We are looking for a crystal among 13 crystals that contain niobium whose density is 5.8 g/cm³, give or take 0.2 g/cm³. Each candidate is calculated separately with rev-vdW-DF2 in VASP 6.6.1. The following table gives the known mean atomic mass for each candidate.

```
candidate             mean atomic mass (u)
NbPtTe2Se2 (P3m1)                    116.9
NbW2Mo3Se6S6 (P-62m)                  78.6
NbReW2Te8 (Pmm2)                     139.0
TaNb3Se8 (Imm2)                       91.0
Ta2NbN3 (R32)                         82.8
NbSbS4 (P-6m2)                        57.2
NbWSe2S2 (Pm)                         83.1
NbWTe2Se2 (P-6m2)                    115.0
NbS2 (R-3m)                           52.3
TaNbS4 (Cm)                           67.0
NbMoSnSe6 (P3m1)                      86.8
NbFeSe2O2 (P2/m)                      56.4
Nb2Mo2Se7S (P3m1)                     80.2
```

Earlier results for crystals that contain niobium show that those with a higher mean atomic mass mostly have a higher density. We use this to guide the choice.

The first candidate is NbW2Mo3Se6S6, and its density comes out as 6.8 g/cm³. Since the result is too high, the next candidate should have a lower mean atomic mass. We take NbSbS4 (57.2 u) and get 4.5 g/cm³. Fitting a straight line to the last two results gives a mean atomic mass of about 69.3 u. The best match left is TaNbS4 (67.0 u), which comes out at 5.8 g/cm³. This is the crystal we were looking for, so the search stops here.